This section follows a search for the share of Sb replaced by As at which the mean nearest-neighbour distance of SiSb2O7 (P6_3/m) equals 1.74 Å within 0.01 Å, using r2SCAN in VASP. It is worth keeping in mind that the runs are limited to a fixed set of settings, namely 0, 25, 50, 75 and 100 %.

The first run, at 75 %, gives 1.72 Å. Too low, then. To learn which way to go, a second run is made at 100 %, and it gives 1.69 Å.

Drawing a straight line through the last two results, we expect the target near 58 %. We run the closest available setting, 50 %, and obtain 1.74 Å. Since this lies within the tolerance, no further runs are needed. In total the search took three runs.